# Pressure and the density of Cu6RhIr (P-6m2): locating a target value

The task is to find the pressure at which Cu6RhIr (P-6m2) has a density of 12.25 g/cm³. A deviation of 0.03 g/cm³ is allowed. Each run is a calculation with LDA, done in SIESTA 5.4.2. Calculations are available only at 0, 4, 8 and 12 GPa.

We start at 12 GPa. The result is 12.61 g/cm³. The value so far is too high. We know that pressure raises the density. So the next setting is 8 GPa, on the side this points to. It gives 12.43 g/cm³. A linear estimate from the last two runs gives about 4.0 GPa. The nearest available setting is 4 GPa. There we get 12.24 g/cm³. This is within the tolerance, so the search ends.